The share of Ti replaced by Hf at which the maximum atomic spin moment of Ti3VO8 (Cm) equals 1.078 μB, to within 0.004 μB, is found by calculations in CP2K 2026.2 with PBE. The calculations are restricted to the settings 0, 33.3, 66.7 and 100 %.

A first calculation at 0 % returns 1.024 μB. The first run used a setting at one end of the range, and its value was too low. Only settings on one side remain, so the next run uses 33.3 %. It gives 1.052 μB. A straight line through the last two runs reaches the target at about 64 %. The nearest available setting is 66.7 %, which gives 1.079 μB. The result lies within the tolerance, and the search stops here, after three runs.